Which of 8 films that contain zinc has an ionisation energy of 6.2 eV, within 0.1 eV? This was determined by calculating the ionisation energy of one candidate at a time in CP2K 2026.2 with optB88-vdW. All structures were relaxed with PBEsol before these calculations were carried out. Values of band gap known from earlier calculations are listed below for each candidate:

```
candidate,crystal structure,film,band gap (eV)
Zn5SeS4(11-20),R3m,7.7 Å,2.413
MgZnS2(11-20),R3m,3.9 Å,3.118
MgZn3O4(010),Cm,8.1 Å,1.739
ZnCd2Te3(010),Imm2,13.5 Å,1.410
Zn5TeSe2S2(100),Imm2,8.0 Å,1.472
ZnCd4Se3S2(100),Imm2,8.3 Å,1.648
Sr2ZnAsP(100),Cmc2_1,4.2 Å,0.246
BaZn2P2(101),I4/mmm,11.4 Å,0.485
```

Earlier results for films that contain zinc indicate that those with a larger band gap mostly have a higher ionisation energy, and the choice was guided by this.

A first calculation for MgZnS2(11-20) yields 6.7 eV. The value is too high. A candidate with a smaller band gap, MgZn3O4(010) at 1.739 eV, was calculated next and yields 6.2 eV. With the target of 6.2 eV matched within tolerance, the search ends at this crystal after two runs.